To determine the pressure that gives Si3SnO8 (Fmm2) a density of 2.315 g/cm³ (within 0.005 g/cm³), I performed calculations with SevenNet-l3i5 in SevenNet 0.13.0. The available data are limited to the settings 0, 1, 2, 3 and 4 GPa.

A first calculation at 0 GPa yields 2.255 g/cm³.

The value so far is too low. Since pressure raises the density, I move to 1 GPa, which gives 2.280 g/cm³.

A linear estimate from the last two results places the target near 2.4 GPa. I therefore ran at 2 GPa, the closest setting available, which gives 2.305 g/cm³.

The direction was right, the distance too small. Going on to 3 GPa, I find 2.331 g/cm³.

Since the results for 2 GPa and 3 GPa enclose the target of 2.315 g/cm³ and no setting lies between these two, the search cannot go further, although neither result is within the tolerance. A linear estimate puts the target at about 2.4 GPa. The best available setting is 2 GPa, with 2.305 g/cm³.